We search for the biaxial strain in the (0001) plane that sets the mean nearest-neighbour distance of HgTe (P3_221) to 2.7397 Å within 0.0010 Å. Each run uses PBE in VASP. Calculations are available only at -2, -1, 0, +1 and +2 %.

We start at −2 %. This gives 2.7492 Å.

Starting from the end of the range gives a value that exceeds the target. All remaining settings lie on one side. The next choice is 0 %, giving 2.7377 Å.

The target lies between the results at −2 % and 0 %, so the next run is at −1 %, between the two. It gives 2.7433 Å.

Between −1 % and 0 %, two neighbouring settings, the result passes the target of 2.7397 Å. Both results lie outside the tolerance. With 2.7377 Å, 0 % is the closer of the two. The target would be reached at roughly −0.4 % on a straight line.